The target is a minimum direct gap of 10.7 eV for KF (rock salt), with a tolerance of 0.1 eV. We vary the pressure and calculate each setting with G0W0@PBE in VASP. All structures used here were first relaxed with r2SCAN. The choice is limited to 0, 4, 8 and 12 GPa. Runs at other settings are not possible.

The search begins at 4 GPa, with a result of 10.3 eV. The value is below the target. With only one point we cannot tell the direction, so we try 12 GPa next and get 11.0 eV. A linear estimate from the last two runs puts the target near 8.6 GPa. We run at 8 GPa, the closest setting available, and get 10.7 eV. With this result inside the tolerance, the search is complete. It took three runs in total.